### Adjusting biaxial strain in the (110) plane to reach a chosen volume per atom in SrTiO3 (cubic perovskite)

Target: a volume per atom of 12.024 Å³ for SrTiO3 (cubic perovskite), within 0.030 Å³. To get there, the biaxial strain in the (110) plane is changed and each run is calculated in Quantum ESPRESSO 7.5 with PBE. We can set up runs at -3.6, -2.4, -1.2 and 0 % and at no other setting.

Starting at -3.6 %, the calculation gives 11.617 Å³. So far the value is too low. Known from physics: stretching a crystal usually gives it more volume. Next run uses -1.2 % and gives 12.013 Å³. Close enough to 12.024 Å³. Stopped after two runs.